Which biaxial strain in the (001) plane gives WMo3O12 (Pm) a maximum zone-centre phonon frequency without LO shift of 1005.4 cm⁻¹, within 0.6 cm⁻¹? We address this with rVV10 calculations in the unnamed code. Calculations are available only at -2.4, -1.2, 0, +1.2 and +2.4 %.

The first run, at 0 %, gives 1008.0 cm⁻¹.
The first value is too high. To learn which way to move, we run at -2.4 %. This gives 1013.6 cm⁻¹.
A linear estimate from the last two runs points to about +1.1 %. We run the closest available setting, +1.2 %. This yields 1005.0 cm⁻¹.
With this result inside the tolerance, the search stops.